To locate the pressure that brings the lattice parameter b of Al3Co2Ag (Cm) to 2.811 Å (tolerance 0.001 Å), we carried out a series of PBE calculations with VASP 6.6.1. Calculations are available only at the following settings: 0, 1.5, 3 and 4.5 GPa.

The first run, at 0 GPa, gives 2.829 Å.

Because pressure usually shortens the lattice parameters, a value that is too high indicates on which side the target lies. The next run was therefore made at 3 GPa and yielded 2.810 Å.

The result is within the tolerance, so no further runs were required.

Interpolation between the calculated points places the exact value of 2.811 Å near 2.84 GPa.